We look for the share of S replaced by Se at which LiGaS2 (R3m) has a lattice parameter c of 19.3084 Å. A deviation of up to 0.0400 Å is accepted. Each run is a PET-OMAD-S calculation with UPET 0.3.1. The list of possible settings is fixed: 0, 25, 50, 75 and 100 %. Runs at other settings are not possible.

We start at 100 %. The result is 19.9268 Å. Run one sat at the edge of the available settings. The value it gave was too high. So the search can only move one way from here. Next up is 75 %, which gives 19.7470 Å.

A linear estimate from the last two points puts the target near 14 %. We run 25 %, the closest setting. It gives 19.3250 Å. This matches 19.3084 Å within the tolerance. No further runs are needed.

Below is a record of each run. The first row is the first run made.

| share replaced (%) | c (Å) |
|---|---|
| 100 | 19.9268 |
| 75 | 19.7470 |
| 25 | 19.3250 |